## Worked example: the biaxial strain in the (001) plane at which Ti2N (rutile) reaches a given mean nearest-neighbour distance

Here the biaxial strain in the (001) plane is varied until the mean nearest-neighbour distance of Ti2N (rutile) lies within 0.0030 Å of 2.0617 Å. Every run uses PBE and the program GPAW. We are restricted to the settings -2.4, -1.6, -0.8 and 0 %, since runs are possible at these and at no others.

Starting at 0 %, the result is 2.0814 Å. As the current value is too high and stretching a crystal usually moves its atoms apart, the search moves to -0.8 %. This gives 2.0628 Å. We are within the tolerance, so the search is complete.